Screening of crystals of two elements by effective hole mass

Which of 14 crystals of two elements has an effective hole mass of 0.69 mₑ, within 0.02 mₑ? The effective hole mass is calculated with PBE+D3 in VASP, one candidate at a time. For each candidate, the minimum direct gap from earlier calculations is given in the table.

| candidate | structure | minimum direct gap (eV) |
|---|---|---|
| AgCl | rock salt | 3.04 |
| CdS | P6_3mc | 1.13 |
| ZnS | P6_3mc | 2.18 |
| CdTe | wurtzite | 0.73 |
| SiSe2 | Ibam | 1.93 |
| BAs | zinc blende | 3.27 |
| CdSe | wurtzite | 0.62 |
| Li3P | P6_3/mmc | 2.11 |
| ZnTe | zinc blende | 1.24 |
| Mg3P2 | P-3m1 | 1.95 |
| AlAs | zinc blende | 1.90 |
| SrS | rock salt | 2.93 |
| GaP | zinc blende | 1.74 |
| Na3P | P6_3/mmc | 0.55 |

Among crystals of two elements, a larger minimum direct gap has mostly gone with a larger effective hole mass in earlier results, and the search uses this as a guide.

The search begins with Mg3P2. Its effective hole mass is 0.31 mₑ.

This is too low, so a crystal with a larger minimum direct gap is next: AgCl, with a minimum direct gap of 3.04 eV. It gives 0.69 mₑ.

This crystal meets the target of 0.69 mₑ within the tolerance, and the search stops.